## Finding a crystal of a chosen formation energy among crystals of space group P-6m2

The 9 candidates are crystals of space group P-6m2, and the aim is a formation energy of -0.89 eV/atom within 0.05 eV/atom. Calculations use PBEsol in Quantum ESPRESSO 7.5, one candidate per run. Earlier calculations give the following values of mean nearest-neighbour distance for the candidates.

| candidate | mean nearest-neighbour distance (Å) |
|---|---|
| Y2GaInS6 | 2.509 |
| Al2CuAg | 2.616 |
| ScV2N2Cl | 2.060 |
| Ti4AlSnC2 | 2.303 |
| TaMoN2 | 2.189 |
| LaGaIn | 2.870 |
| AlCu6Rh | 2.551 |
| NbCuAg2O4 | 2.039 |
| TaCrN2 | 2.098 |

Previous results for crystals of space group P-6m2 indicate that a larger mean nearest-neighbour distance mostly comes with a higher formation energy. Candidates were chosen with this in mind.

A first calculation, for AlCu6Rh, gives -0.09 eV/atom. To bring the result down, NbCuAg2O4 is calculated next, with a smaller mean nearest-neighbour distance of 2.039 Å. It gives -0.99 eV/atom. A straight line through the last two points meets the target at a mean nearest-neighbour distance of about 2.096 Å. TaCrN2 is taken as nearest, at 2.098 Å, and gives -0.88 eV/atom. This crystal meets the target. The search was completed in three runs.